This search goes through 12 crystals that contain gallium until one reaches a minimum direct gap of 1.15 eV within 0.07 eV. Calculations use PBE in Quantum ESPRESSO 7.5, one candidate at a time. The candidates and their known mean atomic masses are listed here.

| candidate | structure | mean atomic mass (u) |
|---|---|---|
| Ga2CdSe4 | I-4 | 81.11 |
| BaLiGaF6 | P312 | 36.44 |
| Al2GaInN4 | I-4 | 36.82 |
| Ga3In3As2P4 | Cm | 68.95 |
| Lu2AlGa2N5 | I4mm | 58.64 |
| AlGaIn2N4 | Pmm2 | 47.80 |
| Ga3InP4 | Pm | 55.99 |
| GaAl3As4 | R3m | 56.29 |
| YGaIn2O6 | R3 | 48.43 |
| GaInSn2O6 | R3 | 51.80 |
| Al2Ga4As3P3 | P-4m2 | 54.21 |
| GaInB2N4 | P-42m | 32.77 |

Previous results for crystals that contain gallium show mean atomic mass and minimum direct gap moving in opposite directions in most cases, with a higher mean atomic mass usually paired with a smaller minimum direct gap. This guides the selection. First, GaAl3As4 is calculated, giving a minimum direct gap of 1.04 eV. Since the value is too low, we choose Al2Ga4As3P3, whose mean atomic mass is lower at 54.21 u. The result is 1.18 eV. It is the crystal that was looked for, found after two runs.